The question here is which of 16 cadmium-doped crystals has a change in volume per atom of 0.926 %, within 0.100 %. I calculated the change in volume per atom for one candidate at a time with r2SCAN in VASP. For each candidate, the distance to the site's neighbours was already available from earlier calculations. These values are as follows.

```
candidate	crystal structure	defect	mean distance to neighbours (Å)
TlCu2Te2	I4/mmm	Cd-doped, cell of 25 atoms	2.8953
AlGa2In2Sb5	Imm2	Cd-doped, cell of 30 atoms	2.7955
Nb3Bi	Pm-3n	Cd-doped, cell of 32 atoms	2.9718
CuCSN	P6_3mc	Cd-doped, cell of 32 atoms	2.2533
Al2Ga3As5	R3m	Cd-doped, cell of 30 atoms	2.5954
NaSn5	P-42_1m	Cd-doped, cell of 24 atoms	3.6125
AlIn2As3	Imm2	Cd-doped, cell of 30 atoms	2.6259
CaRh2	cubic Laves	Cd-doped, cell of 24 atoms	3.0800
AlGa2InAs4	P-4m2	Cd-doped, cell of 32 atoms	2.6160
GaAl3N4	Pm	Cd-doped, cell of 32 atoms	2.1900
Y2Sc5InN8	C222	Cd-doped, cell of 32 atoms	2.4443
Tl2SnAs2S6	P-3	Cd-doped, cell of 33 atoms	2.5353
KNa4Cl5	R-3m	Cd-doped, cell of 30 atoms	2.9636
Al2Ga3InN6	P3m1	Cd-doped, cell of 48 atoms	2.1720
Al2Ru	I4/mmm	Cd-doped, cell of 48 atoms	2.8458
Al2InN3	P3m1	Cd-doped, cell of 36 atoms	2.2410
```

Among cadmium-doped crystals, a larger distance to the site's neighbours has mostly gone with a smaller change in volume per atom in earlier results. This guided the choice of candidates.

1. A first calculation for Cd-doped GaAl3N4 gave 3.011 %.
2. With the result too high, a larger distance to the site's neighbours was called for, and Cd-doped AlIn2As3 (2.6259 Å) came next, giving 1.357 %.
3. From the last two results, a linear estimate pointed to a distance to the site's neighbours of about 2.7395 Å. Among the remaining candidates, Cd-doped AlGa2In2Sb5 was closest, with 2.7955 Å, and its result was 0.987 %.

With this result inside the tolerance, this crystal is the one sought, found after three runs.